Which of 9 crystals of space group P-4m2 has a density of 5.44 g/cm³, within 0.08 g/cm³? We answer this one candidate at a time. Each calculation uses LAK in VASP 6.6.1. We already know the mean atomic mass of every candidate. The table lists these values.

```
candidate  mean atomic mass (u)
Al2SbAs                      63
YGaN2                        47
SiGe2C                       46
GaAlP2                       40
B2PN                         17
MgCdSe2                      74
AlBP2                        25
Si3Ge                        39
Zn2SeO                       56
```

Earlier results for crystals of space group P-4m2 show a pattern. Those with a higher mean atomic mass mostly have a higher density. This guides the choice. The search begins with YGaN2. It gives 5.14 g/cm³. The value is too low. We choose Zn2SeO, whose mean atomic mass is higher, at 56 u. It returns 5.47 g/cm³. This crystal fits. The search is complete after two runs.